I am looking for the biaxial strain in the (100) plane at which the density of FeNiPdPt (Pmm2) comes to 13.352 g/cm³ (within 0.020 g/cm³), using PBEsol in Quantum ESPRESSO. For this question I am limited to the settings -3.6, -2.4, -1.2 and 0 %, and I cannot place runs between them.

My first calculation was at 0 %. The result is 13.215 g/cm³.
The value so far was too low. Since stretching a crystal usually lowers its density, I moved to −2.4 %, on the side this points to, and obtained 13.492 g/cm³.
The linear estimate from the last two runs is about −1.2 %. At −1.2 %, the nearest setting I can use, the result is 13.345 g/cm³.
With that, the target of 13.352 g/cm³ is met within the tolerance, after three runs in total.